We looked for the biaxial strain in the (010) plane at which the density of Co3Ir2Si10 (R-3m) comes to 6.77 g/cm³, give or take 0.01 g/cm³. All runs were done with PET-OMat-S in UPET. Runs exist for -2.4, -1.6, -0.8 and 0 % and for no other settings.

The search begins at 0 %, with a result of 6.66 g/cm³. So far the result is too low. We know that stretching a crystal usually lowers its density, so the search moves to -1.6 %. That run gives 6.77 g/cm³. It is within the tolerance, so the search is done after two runs.